### Finding the right pressure for a chosen effective hole mass in Li2TaNbO6 (R3)

We look for the pressure that gives Li2TaNbO6 (R3) an effective hole mass of 2.19 mₑ, within 0.01 mₑ. Each run is a PBEsol calculation in VASP 6.6.1. Runs were possible at a fixed set of settings only. These were 0, 1.5, 3, 4.5 and 6 GPa.

At 0 GPa, the calculation gives 2.06 mₑ.
The first run sat at one end of the range of settings, and its value was too low. That leaves only settings on one side. The next run uses 3 GPa. It gives 2.20 mₑ.
Done. At 3 GPa, we get 2.20 mₑ. In total, the search needed two runs.